I want to know at which strain along [010] under uniaxial stress the transverse strain of Co4RuSi10 (C2/m) reaches 0.40 %, within 0.06 %. I answer this with PBE calculations in VASP. The available runs cover -1.5, -0.75, +0.75 and +1.5 % and nothing in between.

At +0.75 % the result is -0.27 %. At this point the value was too low, and it is known that a crystal that is stretched in one direction usually shrinks across it. Following that, I tried -0.75 %, which gave 0.28 %. Right direction, but not far enough. At -1.5 % the result is 0.57 %. This search has no successful setting. Between the neighbouring settings -1.5 % and -0.75 % the result passes the target of 0.40 %, but neither run lands within the tolerance. I record -0.75 %, at 0.28 %, as the closest. A straight line between the two results crosses the target at about -1.06 %.